Which of 9 crystals of three elements has a minimum direct gap of 2.6 eV, within 0.2 eV? The minimum direct gap is calculated with HSE06 in VASP, one candidate at a time. Structural relaxation was done in advance, with PBEsol. The following table gives the mean atomic mass of each candidate, known before the search.

| candidate | structure | mean atomic mass (u) |
|---|---|---|
| HfNF | half-Heusler | 70.5 |
| Ge3Sn3N8 | R-3m | 49.0 |
| RbSnI3 | cubic perovskite | 117.0 |
| TiSi5C6 | P3m1 | 21.7 |
| KNaI2 | R-3m | 79.0 |
| CaMg2Bi2 | P-3m1 | 101.3 |
| SrMgF4 | P4/mmm | 31.3 |
| Cd2SeS | Pmn2_1 | 84.0 |
| MgSc2Se4 | spinel | 61.4 |

Previous results on crystals of three elements indicate that the minimum direct gap is mostly smaller when the mean atomic mass is higher. This trend directs the search.

1. First, KNaI2 is calculated. Result: 4.9 eV.
2. Since the value is above the target, the search moves to a higher mean atomic mass. CaMg2Bi2, at 101.3 u, yields 1.1 eV.
3. By a linear estimate, the target corresponds to a mean atomic mass of about 92.5 u. Among the remaining crystals, Cd2SeS at 84.0 u is closest. It gives 1.8 eV.

The search ended without a match. From the results so far and the search rule, the wanted crystal should have a mean atomic mass between 79.0 u and 84.0 u. No untried candidate lies in that range. Closest result: Cd2SeS, with 1.8 eV.